To find the strain along [0001] under uniaxial stress at which the band gap of BaTiO3 (R3m) comes to 3.59 eV within 0.01 eV, we ran r2SCANh calculations in VASP. The structures used here had been relaxed beforehand with PBEsol. Calculations could be set up at -1.6, -0.8, 0, +0.8 and +1.6 % and at no other settings.

We started at 0 %, which gave 3.51 eV. Because the value was too low and one run gave no direction, we made a second run at +0.8 %. It came out at 3.57 eV.

The direction was right, but the step fell short. We went further, to +1.6 %, and got 3.64 eV. The search ended without a match. The target of 3.59 eV lay between the results for +0.8 % and +1.6 %, which are adjacent settings, yet both missed the tolerance. +0.8 % came closest at 3.57 eV. Linear interpolation put the target at about +1.03 %.